**Matching a wanted effective hole mass among crystals of four elements**

We search 10 crystals of four elements for an effective hole mass of 0.227 mₑ, allowing a deviation of 0.010 mₑ. The calculations, one candidate at a time, use PBEsol+D3(BJ) in GPAW 26.7.0. All calculations start from structures that were relaxed with PBEsol in a previous step.

The following table shows the minimum direct gap for each candidate, as obtained in earlier calculations.

```
candidate	structure	minimum direct gap (eV)
NaLaMg4Sb4	P2/m	0.52
AlGaInN3	Imm2	1.19
BeCdSeS	P3m1	0.95
Zn3HgTe2Se2	Pmm2	0.30
Al3SbAsP	Imm2	1.10
Ga6SbAsP4	Cm	0.80
Ga8SbAs6P	Pmm2	0.37
Al3GaAsP3	Cm	1.61
AlGaInP3	Imm2	1.45
AlGaInAs3	Imm2	0.47
```

The choice of candidates is guided by earlier results for crystals of four elements, in which a larger minimum direct gap mostly comes with a larger effective hole mass.

We start with Al3GaAsP3, whose effective hole mass comes out as 0.273 mₑ. Because the value is above the target, we look for a smaller minimum direct gap and take AlGaInP3 (1.45 eV). Its result is 0.233 mₑ. With this result the search is over, because this crystal is the one being sought.